Which of these 12 crystals that contain bromine has a minimum direct gap of 3.5 eV, within 0.2 eV? To answer that, the candidates were calculated one at a time with PBE0@PBE in GPAW. The structures were not relaxed with the same method. That step had been done with r2SCAN+D3(BJ) beforehand. What we did know from the start is the mean atomic mass of each crystal:

```
candidate   structure  mean atomic mass (u)
Cd3Br4Cl2         P-1                  80.9
AuBr         P4_2/ncm                 138.4
BeBr2            Ibam                  56.3
SiBr4          P2_1/c                  69.5
La2GeBr2         R-3m                 102.1
ZnCdBr2Cl2         Cm                  68.1
SbBr3             R-3                  90.4
BiSBr            Pnma                 107.0
Ag2IBr         P6_3mc                 105.6
WAsBr          P6_3mc                 112.9
TeBr4        I4_1/amd                  89.4
MoTe4Br           P-1                 114.4
```

For crystals that contain bromine, earlier results suggest a trend: the mean atomic mass and the minimum direct gap tend to move in opposite directions, so those with a higher mean atomic mass mostly have a smaller minimum direct gap. This guides which one to pick.

For the first run I took BeBr2, and the result is 7.4 eV.

The value is too high. Going to a higher mean atomic mass leads to BiSBr at 107.0 u, which gives 3.5 eV.

That is close enough to 3.5 eV, so the search stops with this crystal.